This search looks for the biaxial strain in the (10-10) plane at which AlCu (R-3m) reaches a density of 5.40 g/cm³, within 0.01 g/cm³. I ran the calculations with PBE in VASP. Calculations can be carried out at 0, +0.8, +1.6 and +2.4 % and at no other setting.

At 0 %, the first result was 5.44 g/cm³.

So far the result is too high. It is known that stretching a crystal usually lowers its density. On that basis I continued with +0.8 %, which gave 5.41 g/cm³. The result lies within the tolerance of the target, so no further runs are needed.